**Which of the crystals with the zinc-blende structure has the wanted density**

The aim is a density of 2.44 g/cm³, within 0.10 g/cm³, among 11 crystals with the zinc-blende structure. Each candidate gets its own PBE+D3(BJ) calculation in the unnamed code.

Already available for every candidate is the mean atomic mass, listed here.

| candidate | mean atomic mass (u) |
|---|---|
| BeSe | 43.99 |
| MnS | 43.50 |
| AlP | 28.98 |
| CuI | 95.22 |
| CdTe | 120.00 |
| InP | 72.90 |
| CdSe | 95.69 |
| ZnSe | 72.18 |
| HgSe | 139.78 |
| AlAs | 50.95 |
| BeS | 20.54 |

Previous data on crystals with the zinc-blende structure link a higher mean atomic mass to a higher density in most cases, and that steers which candidate comes next.

A first calculation on CdSe returns 5.57 g/cm³. With the value too high, BeS comes next for its lower mean atomic mass of 20.54 u, and it gives 2.44 g/cm³. Found it. This crystal meets the tolerance after two runs.